For ZrO2 (P4_2/nmc), the share of Zr replaced by Hf is sought at which the density comes to 8.18 g/cm³, with a tolerance of 0.20 g/cm³. The runs are PBE calculations performed in VASP. The available runs are restricted to 0, 25, 50, 75 and 100 %, and no intermediate settings can be computed.

A first calculation at 0 % gives 5.91 g/cm³.

The search began at an extreme of the available settings. The value obtained there was too low, which leaves only settings on one side. Of these, 50 % is taken next and gives 8.11 g/cm³. This value meets the target of 8.18 g/cm³ within the tolerance, and no further run is needed.